### Worked exercise: screening crystals that contain germanium for a given minimum direct gap

Using HSE03 in VASP 6.6.1, we calculated the minimum direct gap of one candidate at a time, looking among 10 crystals that contain germanium for a value of 0.840 eV within 0.200 eV. The calculations started from structures that had been relaxed with PBEsol. The table below listed the candidates with their mean atomic mass, which was known before the search began.

| candidate | structure | mean atomic mass (u) |
|---|---|---|
| Si2Ge2Sn | Cm | 64.03 |
| ZrGeO4 | P4/nbm | 37.98 |
| Si2GeN4 | P2_1/m | 26.40 |
| Si7Ge5 | Pmm2 | 46.65 |
| SrAlGeH | P3m1 | 47.06 |
| Ge2BiSbSe5 | Cm | 96.76 |
| HfGeO4 | P4/nbm | 52.52 |
| GeSnTe2 | Cm | 111.63 |
| Si4GeSnN8 | Pm | 29.70 |
| Hf2SiGeO8 | Cmm2 | 48.81 |

For crystals that contain germanium, earlier results indicated that a higher mean atomic mass mostly went with a smaller minimum direct gap. We used this to choose among the candidates.

The first candidate was ZrGeO4, whose minimum direct gap came out as 5.138 eV.

Since the last result was too high, a candidate with a higher mean atomic mass was taken. For Ge2BiSbSe5 (96.76 u), 0.272 eV was obtained.

The last value fell short of the target, so Si2Ge2Sn, with its lower mean atomic mass of 64.03 u, was calculated next, giving 0.929 eV.

The search was finished after three runs: the value for Si2Ge2Sn came to 0.929 eV.